## Determination of the biaxial strain in the (001) plane yielding a specified minimum direct gap for Si (diamond)

Calculations with revPBE in SIESTA 5.4.2 were used to find the biaxial strain in the (001) plane at which Si (diamond) attains a minimum direct gap of 2.46 eV, within 0.03 eV. Results can be obtained at 0, +1, +2 and +3 %, and at no other settings.

The search was begun at 0 %, where 2.54 eV was obtained. With the first run placed at the end of the range and its value found to be too high, the settings on one side were excluded. The calculation at +2 % followed and gave 2.29 eV. By a linear estimate, the target is reached at about +0.6 %. The run at the nearest setting, +1 %, yielded 2.41 eV. Between 0 % and +1 %, two neighbouring settings, the target of 2.46 eV is passed, but neither result lies within the tolerance. The nearer one belongs to +1 % and amounts to 2.41 eV. On a straight line between the two, the target would be reached at about +0.6 %.